A target band gap among crystals that contain caesium

Among 8 crystals that contain caesium, which has a band gap of 1.7 eV? We accept a deviation of 0.1 eV. The band gap comes from PW91 calculations in VASP, one candidate at a time. PBE was used for the relaxation that preceded these calculations.

The table gives the known mean atomic mass of each candidate.

<table>
<tr><th>candidate</th><th>structure</th><th>mean atomic mass (u)</th></tr>
<tr><td>Cs2Se3</td><td>Cmc2_1</td><td>101</td></tr>
<tr><td>Cs4CrPtF12</td><td>R-3m</td><td>56</td></tr>
<tr><td>Cs6Cl4O</td><td>R-3c</td><td>87</td></tr>
<tr><td>Cs2InSbBrCl5</td><td>I4mm</td><td>76</td></tr>
<tr><td>CsInSO</td><td>Pmm2</td><td>74</td></tr>
<tr><td>Cs4HBr2F</td><td>Cmmm</td><td>89</td></tr>
<tr><td>Cs4HI2F</td><td>Cmmm</td><td>101</td></tr>
<tr><td>Cs2ZnMoF6</td><td>Fm-3m</td><td>54</td></tr>
</table>

Earlier results for crystals that contain caesium link the two properties: a higher mean atomic mass usually means a larger band gap. We use this to choose. Cs4HI2F is tried first. Its band gap is 3.0 eV. That is too high. So we take a crystal with a lower mean atomic mass: Cs6Cl4O, at 87 u. It gives 2.1 eV. A linear estimate from the last two points gives a mean atomic mass of about 81 u. Of those left, Cs2InSbBrCl5 comes nearest, with 76 u. It gives 0.9 eV. The search ends without a match. By the results so far and the search rule, the wanted crystal should have a mean atomic mass between 76 u and 87 u. No untried candidate lies in that range. The closest result was Cs6Cl4O's, at 2.1 eV.